One candidate at a time, calculations with r2SCAN+rVV10 in VASP 6.6.1 determine the density until one of 9 crystals of space group Cmmm gives 8.050 g/cm³ within 0.300 g/cm³.

Each candidate comes with a known mean atomic mass, given below.

```
candidate  mean atomic mass (u)
Sc3GaN4                    32.6
Sc2AlInN4                  36.0
Sc3InN4                    38.2
Sc3AlN4                    27.2
HfGe3O8                    43.7
AgW3                      164.8
HfTa2NbC4                  85.2
NbAg                      100.4
BaSrHf2O6                  67.8
```

For crystals of space group Cmmm, earlier results link a higher mean atomic mass to a higher density in most cases. The choice of the next candidate follows this trend.

AgW3 comes first and gives 17.175 g/cm³. That is too high, so the next candidate has a lower mean atomic mass: BaSrHf2O6, with a mean atomic mass of 67.8 u. It gives 8.036 g/cm³. The crystal therefore fits the target, which ends the search.